We seek, among 12 crystals that contain silicon, a crystal with an effective hole mass of 1.346 mₑ. A deviation of 0.060 mₑ is accepted. Each candidate is calculated separately with SCAN, using VASP. The crystal structures had been relaxed beforehand with PBEsol. The table below gives the band gap of each candidate, taken from earlier calculations.

```
candidate   structure  band gap (eV)
Si5SnC6          P3m1          0.988
Ti2Si3C5          R3m          1.230
SiGe2SnO8        Cmmm          2.390
Si10Ge5Sn          P1          0.668
TiSiC2            R3m          1.551
Hf2SiGeO8          Pm          3.135
Zr5SiN8         F-43m          1.059
Si3GeO8          C2/m          4.581
Si6Ge7Sn           R3          0.848
HfSiCO6            P1          5.265
Si3N4          P6_3/m          4.953
V4Co4SiGe3      P-43m          0.899
```

Earlier results for crystals that contain silicon show a pattern. Those with a larger band gap mostly have a larger effective hole mass. This guides the choice of candidates. The starting candidate is Ti2Si3C5. The value obtained is 0.723 mₑ. The result lies below the target. We therefore turn to a crystal with a larger band gap: SiGe2SnO8, at 2.390 eV. Its value is 1.420 mₑ. This is too high. The next candidate should have a smaller band gap. We take TiSiC2, with a band gap of 1.551 eV. It gives 1.367 mₑ. The result matches the target of 1.346 mₑ. This crystal is the one sought.